This search covers 11 crystals that contain phosphorus and looks for a transverse speed of sound of 4.331 km/s within 0.070 km/s, using PBE as implemented in VASP for one candidate after another. Earlier calculations give the mean nearest-neighbour distance for each candidate, as listed below.

| candidate | structure | mean nearest-neighbour distance (Å) |
|---|---|---|
| In5AsP4 | I-4m2 | 2.5937 |
| Ga3InP4 | P-43m | 2.4183 |
| Al2TlP3 | I-4m2 | 2.4303 |
| AlGa2P3 | P3m1 | 2.3818 |
| Al2Ga2Sb2AsP | Pm | 2.4950 |
| Al4Sb2AsP | Cm | 2.4980 |
| AlGa3P4 | P-4m2 | 2.3823 |
| B3SbAsP | P3m1 | 2.0496 |
| LiPSe2 | P4/mmm | 2.5983 |
| Li4Zn4As3P | P-43m | 2.5376 |
| RbScPBr | R3m | 2.8904 |

A useful guide for crystals that contain phosphorus: in earlier results, a larger mean nearest-neighbour distance mostly came with a lower transverse speed of sound. We choose candidates with this in mind. The first candidate is LiPSe2. Its transverse speed of sound comes out as 2.832 km/s. That is too low, so next we take a crystal with a smaller mean nearest-neighbour distance: AlGa2P3, whose mean nearest-neighbour distance is 2.3818 Å. It gives 3.802 km/s. Below target, so we go to B3SbAsP, whose mean nearest-neighbour distance is smaller at 2.0496 Å. Result: 4.766 km/s. No crystal was found in this search. The rule we followed, read together with the values calculated so far, puts the mean nearest-neighbour distance of the wanted crystal between 2.0496 Å and 2.3818 Å. We have no untried candidate in that interval, so the search stops. Of everything computed, B3SbAsP came nearest, with 4.766 km/s.